Which of the crystals of space group C2/m that contain nickel has the wanted density of states near the Fermi level

The aim is to find, among 11 crystals of space group C2/m that contain nickel, one whose density of states near the Fermi level is 1.049 states/eV per atom within 0.050 states/eV per atom. Candidates are done one at a time, with PBEsol in the unnamed code. For each candidate, the volume per atom is already known from earlier calculations. The values follow.

| candidate | volume per atom (Å³) |
|---|---|
| Ni3Sn4 | 17.5 |
| Ni2Cu5 | 11.0 |
| Fe4Ni3 | 11.0 |
| Ni5Pd | 11.2 |
| Al2NiRh | 13.0 |
| Ni3Se4 | 16.0 |
| Ga4Ni3 | 14.1 |
| Fe5Ni2 | 10.9 |
| Ni2AsP | 13.0 |
| Ni7Pd | 11.0 |
| CoNi2Ru | 11.2 |

In crystals of space group C2/m that contain nickel, volume per atom and density of states near the Fermi level mostly move in opposite directions, according to earlier results. So a larger volume per atom points to a lower density of states near the Fermi level. This guides the choice.

The search starts with Al2NiRh. The result is 0.583 states/eV per atom. The result lies below the target. Next is Ni2Cu5, with a smaller volume per atom of 11.0 Å³. It gives 0.520 states/eV per atom. Against the rule of thumb, Ni2Cu5 moved the result further from the target. The volume per atom alone does not settle it. The search continues. Since the value is below the target, a crystal with a smaller volume per atom comes next. Fe5Ni2, whose volume per atom is 10.9 Å³, yields 1.075 states/eV per atom. This is the crystal that was sought. The search ends.